### The pressure at which InTe (rock salt) reaches the wanted Fermi velocity

The question was which pressure brings the Fermi velocity of InTe (rock salt) to 10.138 ×10⁵ m/s, give or take 0.060 ×10⁵ m/s. I answered it with WC+SOC runs in Elk 10.4.9. The structures were relaxed first, with PBEsol. These calculations used them as they were. The calculations can only be done at 0, 1.5, 3 and 6 GPa, so those are the values to pick from.

At 0 GPa, the result was 9.797 ×10⁵ m/s. The first run used a setting at one end of the range, and its value was too low. So only settings on one side are left. Next I tried 3 GPa. It gives 10.501 ×10⁵ m/s. A linear estimate from the last two runs puts the target near 1.5 GPa. I used 1.5 GPa, the closest setting available. The result was 10.174 ×10⁵ m/s. This lies within the tolerance of the target. The search took three runs.